This search determines the share of Si replaced by Sn that gives La2AuPt3Si4 (Amm2) a bulk modulus of 111.34 GPa within 1.00 GPa. Each run is a PET-OMat-S calculation in UPET. No runs can be made at settings other than 0, 25, 75 and 100 %.

Starting at 100 %, the result is 93.45 GPa.

Starting from an extreme setting gave a value that is too low. That leaves settings on one side only, and the next run, with 75 %, gives 93.56 GPa.

Continuing in the same direction, the next run is at 25 % and yields 110.73 GPa.

The value falls inside the tolerance, which ends the search.